## Choosing the pressure for a target volume per atom in Ba2ZrTiO6 (Fm-3m)

For Ba2ZrTiO6 (Fm-3m), we search for the pressure that gives a volume per atom of 13.354 Å³, with a tolerance of 0.040 Å³. The calculations use PET-MAD-S 1.6 in UPET. Calculations are limited to this set: 0, 2.5, 5, 7.5 and 10 GPa.

The first run, at 0 GPa, gives 13.726 Å³.

We know that pressure lowers the volume per atom. With the current value too high, that points towards 2.5 GPa, and the run there gives 13.521 Å³.

A straight line through the last two runs reaches the target at about 4.5 GPa. The nearest setting available is 5 GPa, which gives 13.331 Å³.

That falls within the tolerance, so the search is finished.